A minimum direct gap of 1.51 eV, within 0.03 eV, is wanted from one of 13 crystals of space group Cm. Calculations with r2SCAN+D3(BJ) in VASP test the candidates one after another. The mean nearest-neighbour distance of every candidate is known from earlier calculations. The table lists them.

| candidate | mean nearest-neighbour distance (Å) |
|---|---|
| In5BiS9 | 2.5557 |
| Zr2HfSnS8 | 2.5423 |
| In6TeSe2S3 | 2.5836 |
| Ga4TeSeS2 | 2.4236 |
| Ga2InSe3 | 2.4977 |
| Sb4Te4SeS | 2.8760 |
| GaB4As2N3 | 1.5939 |
| ZrHf2Se4S2 | 2.5936 |
| Mo4Se7S | 2.4826 |
| Al6Te2Se3S | 2.4486 |
| ZrHfSe2S2 | 2.5810 |
| Ga8Te2Se3S3 | 2.4278 |
| Sc4Bi2Te8Se | 2.8727 |

For crystals of space group Cm, earlier results show that a larger mean nearest-neighbour distance mostly goes with a smaller minimum direct gap. This guides the choice.

We start with Al6Te2Se3S, which gives 1.55 eV. This lies above the target. We move to a larger mean nearest-neighbour distance and pick Mo4Se7S (2.4826 Å). It gives 1.49 eV. The target was 1.51 eV, and this crystal meets it. We stop after two runs.